Here 11 crystals of space group R3m that contain carbon are searched for an elastic constant C13 of 31 GPa, within 7 GPa. PET-OMat-S runs in UPET take them one after another.

Earlier calculations give the formation energy of each candidate:

```
candidate	formation energy (eV/atom)
Si4Ge3SnC8	0.17
Hf3V2CN4	-1.32
Ge2Sn3C9	0.99
TiWCN	-0.70
Si3Ge3SnC	0.27
Nb4CrCN4	-0.76
Nb4WCN4	-0.64
GeSnC12	0.85
Zr3HfC3N	-1.20
Nb4MoCN4	-0.70
HfWMoC2	-0.27
```

Earlier results for crystals of space group R3m that contain carbon show that a higher formation energy mostly goes with a lower elastic constant C13. This guides the choice.

Nb4CrCN4 comes first, with an elastic constant C13 of 191 GPa. Above target, so GeSnC12 is chosen for its higher formation energy of 0.85 eV/atom. It yields 39 GPa. The last two points suggest, on a straight line, a formation energy of about 0.93 eV/atom. With 0.99 eV/atom, Ge2Sn3C9 is the closest remaining choice, giving 37 GPa. This is the crystal that was looked for.